# Finding the share of Ta replaced by Zr that gives TaC (rock salt) a target mean nearest-neighbour distance

The question here is which share of Ta replaced by Zr brings the mean nearest-neighbour distance of TaC (rock salt) to 2.222 Å within 0.006 Å, and we address it with PET-OMAD-S in UPET. Runs were possible at 0, 25, 50, 75 and 100 % and at no other settings, which limits the question to these points.

At 50 %, the initial run gives 2.265 Å. Since the value is too high and one point gives no direction, we try 25 % next, which yields 2.243 Å. Following a linear estimate of about 1 % from the last two runs, we take the closest available setting, 0 %, which gives 2.220 Å. The result falls within the tolerance, which ends the search after three runs.